This search goes through 11 crystals of two elements to find one with a minimum direct gap of 1.6 eV, within 0.3 eV. The minimum direct gap is calculated for one candidate at a time, using r2SCAN+D3(BJ) in GPAW 26.7.0. We relaxed the structures with PBEsol first and then ran the calculations on them. Known mean atomic mass of the candidates:

| candidate | structure | mean atomic mass (u) |
|---|---|---|
| SiC | zinc blende | 20.0 |
| Mg3Bi2 | P-3m1 | 98.2 |
| CuCl | zinc blende | 49.5 |
| CaF2 | fluorite | 26.0 |
| ZnS | wurtzite | 48.7 |
| SiO2 | I4_1/amd | 20.0 |
| MgTe | P6_3mc | 76.0 |
| NaN3 | R-3m | 16.3 |
| Si3N4 | P6_3/m | 20.0 |
| Mg3As2 | P-3m1 | 44.6 |
| Mg3Sb2 | P-3m1 | 63.3 |

Among crystals of two elements, a higher mean atomic mass has mostly gone together with a smaller minimum direct gap in earlier results, which helps guide the choice here.

1. First up is Mg3Bi2, with a minimum direct gap of 0.5 eV.
2. The result is below the target, so we move to a lower mean atomic mass and try Mg3Sb2, at 63.3 u. It gives 1.7 eV.

So this crystal matches within the tolerance, and the search stops here.